# Screening films that contain gallium for a chosen electron affinity

The task is to find, among 14 films that contain gallium, a crystal with an electron affinity of 4.8 eV, give or take 0.1 eV. We compute the candidates one by one with PBE+D3(BJ) in GPAW. The relaxed structures come from PBE.

Earlier calculations give the band gap of each candidate. They are listed below.

| candidate | crystal structure | film | band gap (eV) |
|---|---|---|---|
| Al2Ga2BiSb2As(11-20) | – | 9 Å, As at the surface | 0.70 |
| Ga3SbAsP(010) | Cm | 4.1 Å | 1.44 |
| Ga2PN(11-20) | R3m | 5.3 Å | 0.67 |
| AlGaBiSb(11-20) | – | 9 Å, Bi at the surface | 0.59 |
| AlGa2Sb2As(100) | Imm2 | 8.6 Å | 0.52 |
| Ga3In2P5(100) | Imm2 | 8.0 Å | 1.45 |
| Al2GaP3(010) | Cc | 11.7 Å | 1.23 |
| GaBAs2(11-20) | R3m | 7.5 Å | 0.71 |
| Ga2AsP(11-20) | R3m | 6.0 Å | 0.43 |
| GaAlP2(11-20) | R3m | 3.9 Å | 2.10 |
| Ga2O3(0001) | R-3c | 4.5 Å | 2.27 |
| AlGaAsN(11-20) | P3m1 | 7.2 Å | 0.50 |
| Ga2AsN(11-20) | P3m1 | 3.6 Å | 2.08 |
| Al3GaAs3P(010) | Cm | 10.0 Å | 0.86 |

We use a trend from earlier results for films that contain gallium: where the band gap is larger, the electron affinity is mostly smaller. The search begins with Ga3In2P5(100). The result is 3.9 eV. Too low. Next is AlGaAsN(11-20), whose band gap is smaller, at 0.50 eV. The result is 4.5 eV. This is too low, so we pick a crystal with a smaller band gap: Ga2AsP(11-20), at 0.43 eV. It gives 4.8 eV. This crystal is the one we were looking for.